The share of Zn replaced by Mg at which the density of Zn2SeS (P-4m2) reaches 4.237 g/cm³ within 0.100 g/cm³ is sought. It is determined by PBEsol calculations with VASP 6.6.1. Calculations can be carried out only at 0, 25, 50, 75 and 100 %.

The calculation at 100 % yields 2.730 g/cm³. A result below the target was obtained at the very first setting, which lay at one end of the range. Only one direction was therefore left open, and 50 % was run next, giving 3.706 g/cm³. Linear estimation from the last two runs gives about 23 %. The run is made at 25 %, the closest available, with the result 4.249 g/cm³. With this, 4.237 g/cm³ is matched within the tolerance after three runs, and the search is closed.